### A target effective electron mass among crystals of space group P-43m

Calculations with mBJ in VASP are used, one candidate at a time, to find which of 11 crystals of space group P-43m has an effective electron mass of 0.6 mₑ to within 0.1 mₑ. All calculations start from structures relaxed earlier with PBEsol. Listed in the following table is the band gap of each candidate, as obtained in earlier calculations.

```
candidate  band gap (eV)
Mg3ZnSe4            3.60
Al4Sb3As            1.36
Na7LiO4             5.18
Cd4Te3Se            1.71
In4SbP3             0.81
Mg3HgSe4            2.38
MgZn3Se4            3.03
Cs4SnS4             3.44
Mg3PbSe4            2.31
In4Sb3P             0.44
Mg3CdSe4            3.34
```

Earlier results for crystals of space group P-43m show that those with a larger band gap mostly have a larger effective electron mass. This guides the choice among the candidates.

A first calculation for In4SbP3 yields 0.1 mₑ.

To bring the value up, the next candidate is Cd4Te3Se, whose band gap is larger at 1.71 eV. The result is 0.1 mₑ.

Since the value is too low, a crystal with a larger band gap is chosen next. This is MgZn3Se4, with 3.03 eV, and it gives 0.2 mₑ.

Next comes Mg3ZnSe4, chosen for its larger band gap of 3.60 eV because the last result was too low, and it yields 0.3 mₑ.

The result is too low, so the next candidate should have a larger band gap: Na7LiO4, at 5.18 eV, which gives 0.6 mₑ.

Here the tolerance is met, and this crystal is the one that was looked for.